Calculations with Quantum ESPRESSO 7.5 at the PBE level were carried out candidate by candidate to find which of 11 crystals that contain tantalum has an effective electron mass of 1.6 mₑ within 0.1 mₑ.

Earlier calculations provide the minimum direct gap for every candidate, as summarized below.

```
candidate	minimum direct gap (eV)
BaCaYTaO6 (F-43m)	3.4
La2LuTaO7 (Cmmm)	3.1
Y2TaNbO8 (C2)	4.0
TaPb2BiO6 (R-3)	2.0
TaPbAsO6 (P312)	1.5
LaMg2TaO6 (C2/m)	3.3
TaNbAl2O8 (Cm)	3.9
Ca2TaInO6 (P4/mmm)	2.8
LiTaO3 (C2/c)	4.3
TaGaO4 (Cmc2_1)	2.5
TaCu3Te4 (P-43m)	1.6
```

Since earlier results for crystals that contain tantalum show that a larger minimum direct gap mostly goes with a larger effective electron mass, the candidates are chosen with this in mind.

For the first candidate, Y2TaNbO8, the calculation gives 3.2 mₑ.

As the result is too high, TaGaO4 was taken next because of its smaller minimum direct gap, 2.5 eV, and it gives 0.7 mₑ.

A linear estimate from the last two results places the target near a minimum direct gap of 3.0 eV. The closest remaining candidate is La2LuTaO7, with 3.1 eV. It gives 0.6 mₑ.

The result for La2LuTaO7 runs counter to the rule of thumb and lies further from the target, so the minimum direct gap does not settle the matter by itself. Since the result falls short of the target, we moved to a larger minimum direct gap and calculated TaNbAl2O8 (3.9 eV), obtaining 1.6 mₑ.

This matches the target of 1.6 mₑ within the tolerance, so this crystal is the one in question.